Using optB86b-vdW in VASP, the minimum direct gap is calculated for one candidate after another, in order to find which of 10 crystals of four elements reaches 3.304 eV within 0.100 eV. The structures entering these calculations were taken from an earlier relaxation with PBE. The mean atomic mass is known for every candidate and is given in the following table.

```json
[
  {"candidate": "SrTi2PbO6 (Pmm2)", "mean atomic mass (u)": 48.7},
  {"candidate": "BaSrZr2O6 (Fm-3m)", "mean atomic mass (u)": 50.3},
  {"candidate": "Pb4Te2SeS (Pmm2)", "mean atomic mass (u)": 149.4},
  {"candidate": "HfZn2PbO6 (R3)", "mean atomic mass (u)": 61.2},
  {"candidate": "ZnCdSeS (Pmm2)", "mean atomic mass (u)": 72.2},
  {"candidate": "Ca2TiSnO6 (P4/mmm)", "mean atomic mass (u)": 34.3},
  {"candidate": "YScAl2O6 (P2_1/c)", "mean atomic mass (u)": 28.4},
  {"candidate": "LaYAl2O6 (I-42m)", "mean atomic mass (u)": 37.8},
  {"candidate": "Ca2SbPO6 (Fm-3m)", "mean atomic mass (u)": 32.9},
  {"candidate": "Y2Al3BN6 (Cm)", "mean atomic mass (u)": 29.5}
]
```

The choice is guided by earlier results for crystals of four elements: where the mean atomic mass is higher, the minimum direct gap mostly takes a smaller value.

For LaYAl2O6, the first candidate, the calculation gives 3.695 eV. Since the value is too high, a candidate with a higher mean atomic mass is chosen, namely BaSrZr2O6 (50.3 u). The calculation gives 3.247 eV. As this agrees with the target value of 3.304 eV within the tolerance, this crystal is the one sought.